Target: a volume per atom of 18.765 Å³ ± 0.010 Å³ for GaInBP3 (P3m1). Runs with r2SCAN+D3(BJ) in GPAW 26.7.0 vary the strain along [0001] under uniaxial stress until the target is met. Runs are possible only at -3, -2, -1 and 0 %.

The first try uses −1 % and yields 18.852 Å³. The current result is too high. It is known that stretching a crystal usually gives it more volume. This points to −2 %, which gives 18.764 Å³. This lies within the tolerance, so the search ends after two runs. By interpolation between the runs, exactly 18.765 Å³ would lie near −1.99 %.